**Finding the biaxial strain in the (001) plane that gives Bi3SbTe6 (R3m) a chosen density**

We want to find the biaxial strain in the (001) plane at which Bi3SbTe6 (R3m) has a density of 7.67 g/cm³, with a tolerance of 0.01 g/cm³. To do this, we run PBE+D3(BJ) calculations in VASP at several settings. Only a fixed set of settings is available for the runs, namely -1, -0.5, 0, +0.5 and +1 %.

We begin at +0.5 % and obtain 7.57 g/cm³. The result so far is too low. Since stretching a crystal usually lowers its density, the next setting should lie on the side that corrects this, so we ran 0 %, which gave 7.60 g/cm³. A straight line through the last two runs reaches the target at about −1.17 %. The nearest available setting is −1 %, which gives 7.67 g/cm³. This meets the target within the tolerance, and the search stops here. All together, three runs were made.